Calculations with r2SCAN in the unnamed plane-wave code were used to find the isotropic strain that brings the minimum direct gap of C (diamond) to 6.04 eV within 0.04 eV. The computed settings are restricted to -5.36, -1.7, 0 and +3.17 %.

The first run, at 0 %, gives 5.90 eV.

The result lies below the target. A second run at -5.36 %, needed to establish the direction, gives 6.37 eV.

From a straight line through the previous two runs, the target is expected at about -1.6 %. The next run was therefore made at -1.7 % and gives 6.04 eV.

This meets the target within the tolerance, so the search terminates.